# Searching crystals of the CsCl type for a target elastic constant C12

Calculations with RPBE in VASP 6.6.1, made for one candidate at a time, are to find which of 9 crystals of the CsCl type has an elastic constant C12 of 100 GPa, within 2 GPa.

The table below lists the volume per atom of each candidate, taken from calculations made earlier.

| candidate | volume per atom (Å³) |
|---|---|
| RuSi | 12.816 |
| ZnAu | 16.729 |
| RuGe | 14.263 |
| AlCo | 11.848 |
| AlRu | 13.762 |
| CoSi | 11.001 |
| ZnCu | 13.584 |
| TiRu | 14.888 |
| MnZn | 14.155 |

Previous results for crystals of the CsCl type show volume per atom and elastic constant C12 mostly moving in opposite directions, those with a larger volume per atom having a lower elastic constant C12. This guides the selection.

1. First, TiRu is calculated. Its elastic constant C12 comes out as 109 GPa.
2. Too high a result calls for a larger volume per atom. The choice falls on ZnAu, whose volume per atom is 16.729 Å³, and it gives 99 GPa.

This crystal meets the target, and the search ends after two runs.